The search is for one of 10 crystals of space group P-6m2 with a mean nearest-neighbour distance of 2.126 Å, give or take 0.030 Å. Each candidate is calculated in turn with PBEsol in CP2K 2026.2.

What we already know is the mean atomic mass of each crystal:

| candidate | mean atomic mass (u) |
|---|---|
| Lu2GaInO6 | 63 |
| Ta3MoN4 | 87 |
| HfTi3N4 | 47 |
| Au2PdSn | 155 |
| NbIr6Mo | 168 |
| Na6PN | 23 |
| Ti2CN | 30 |
| Ru9Re | 110 |
| WMo3N4 | 66 |
| Pt3Ir | 194 |

The choice is guided by a pattern seen earlier in crystals of space group P-6m2. Those whose mean atomic mass is higher mostly have a larger mean nearest-neighbour distance.

The first candidate is NbIr6Mo, with a mean nearest-neighbour distance of 2.705 Å.

That is too high, so the next pick has a lower mean atomic mass: HfTi3N4, at 47 u. It gives 2.138 Å.

That matches the target of 2.126 Å, so this crystal is the one the search was after.